## Locating a wanted substitution energy among antimony-doped crystals that contain silicon

Calculations with PBEsol in Quantum ESPRESSO search 12 antimony-doped crystals that contain silicon for a substitution energy of 1.35 eV, within 0.10 eV, one candidate at a time.

Earlier calculations supply the distance to the site's neighbours for all candidates, and the table below lists them.

| candidate | crystal structure | defect | mean distance to neighbours (Å) |
|---|---|---|---|
| SiGeSn2O8 | Cmmm | Sb-doped, cell of 48 atoms | 2.0486 |
| MoSiC2 | P3m1 | Sb-doped, cell of 32 atoms | 2.0899 |
| Si2SnN4 | P2_1/m | Sb-doped, cell of 28 atoms | 2.0109 |
| FeCo2Si | Heusler | Sb-doped, cell of 32 atoms | 2.5161 |
| Si3Ge3N8 | Cc | Sb-doped, cell of 28 atoms | 2.0488 |
| SrSi2 | P4_332 | Sb-doped, cell of 24 atoms | 2.6608 |
| SiGe5N8 | Pm | Sb-doped, cell of 28 atoms | 2.0510 |
| NiPt5SiGe3 | Amm2 | Sb-doped, cell of 30 atoms | 2.6410 |
| SiSn7 | P-43m | Sb-doped, cell of 32 atoms | 2.8956 |
| Si3Ge7 | Imm2 | Sb-doped, cell of 30 atoms | 2.6297 |
| Ti3Co3Si2Ge | P-6 | Sb-doped, cell of 27 atoms | 2.6264 |
| NiSi2 | fluorite | Sb-doped, cell of 24 atoms | 2.4616 |

Among antimony-doped crystals that contain silicon, a larger distance to the site's neighbours mostly goes with a lower substitution energy, as earlier results show. The search uses this to pick candidates. The search starts with Sb-doped SiSn7, whose substitution energy comes out at -0.14 eV. The value lies below the target, and Sb-doped Si3Ge7, with a smaller distance to the site's neighbours of 2.6297 Å, comes next. The calculation yields 0.98 eV. The last two results, joined by a straight line, reach the target at a distance to the site's neighbours of about 2.5419 Å. Next comes Sb-doped FeCo2Si, the closest left at 2.5161 Å, which gives 2.35 eV. A straight line through the last two results puts the target at a distance to the site's neighbours of about 2.5990 Å. Of the candidates left, Sb-doped Ti3Co3Si2Ge comes nearest with 2.6264 Å, and it gives 1.61 eV. This search ends without success. Judging by the guiding rule and the results to date, the wanted crystal should show a distance to the site's neighbours from 2.6264 Å to 2.6297 Å. The candidates not yet tried all lie outside that interval. The closest value comes from Sb-doped Ti3Co3Si2Ge: 1.61 eV.